**Which of the crystals of space group Pmma that contain tin has the wanted lattice parameter a**

Target: lattice parameter a equal to 5.4400 Å within 0.0500 Å, among 11 crystals of space group Pmma that contain tin. Method PBEsol, code VASP, one candidate per run.

Candidates with their known mean atomic mass:

```
candidate  mean atomic mass (u)
HfSnO4                     60.2
Ni3AuSn4                  106.0
Ag3AuSn4                  124.4
CaSnO2                     47.7
CuAuSn2                   124.5
AgAu3Sn4                  146.7
GeSn                       95.7
CuPdSn2                   101.8
SnPb                      163.0
NiAu3Sn4                  140.6
CuAu3Sn4                  141.2
```

For crystals of space group Pmma that contain tin, previous results show a trend: higher mean atomic mass, mostly larger lattice parameter a. The choice of candidates follows it.

1. The first run, for CuAuSn2, gives 5.3220 Å.
2. Too low, so next a crystal with a higher mean atomic mass: NiAu3Sn4 (140.6 u), which gives 5.4727 Å.

That is close enough to 5.4400 Å to be within the tolerance, so this crystal is the one sought.